For MgGeN2 (R3m), the question is which pressure yields a band gap of 0.371 eV within 0.020 eV. Calculations with PBEsol, carried out in VASP, provide the answer. No settings other than 0, 5, 10 and 15 GPa were considered in the runs.

We begin at 0 GPa, where the calculation yields 0.201 eV.

With the extreme setting already giving too low a value, the search can only proceed in one direction. The next run therefore uses 5 GPa, and the value it gives is 0.362 eV. That result is close enough to the target, so no further runs are needed. In total the search took two runs.